ZrHfO4 (Cmmm): finding the strain along [001] under uniaxial stress that gives the wanted uniaxial stress

Goal for ZrHfO4 (Cmmm): find the strain along [001] under uniaxial stress that gives a uniaxial stress of 6.07 GPa, to within 0.60 GPa. Runs are done in VASP at the PBEsol level. Calculations are limited to -1.6, -0.8, +0.8 and +1.6 %.

Starting at -0.8 %, the calculation gives -3.04 GPa.

So far the value is too low. Known from physics: more stretching needs more tensile stress. Next run uses +1.6 % and gives 5.76 GPa. Target reached, and the search ends after two runs.